For WMoSi4 (C2/m), we vary the thickness of a film with (100) faces and calculate the density of states near the Fermi level with PBEsol in VASP until it meets 0.543 states/eV per atom, within 0.040 states/eV per atom. Before these calculations, we relax all crystal structures with PBE. For this question, the workflow performs runs at 3.9, 7.9, 11.8 and 15.7 Å and at no intermediate setting.

At 3.9 Å, the first calculation yields 1.147 states/eV per atom. Because the first run already sits at an extreme setting and its value is too high, the search can only move in one direction. The next run takes 11.8 Å and yields 0.446 states/eV per atom. The target lies between the results at 3.9 Å and 11.8 Å, so the next run uses 7.9 Å, between the two. It gives 0.571 states/eV per atom. This value falls within the tolerance, and the search concludes.

The table below gives each run in turn, in the order in which it was made.

```
thickness (Å)  DOS within 0.2 eV of the Fermi level (states/eV per atom)
3.9                                                                1.147
11.8                                                               0.446
7.9                                                                0.571
```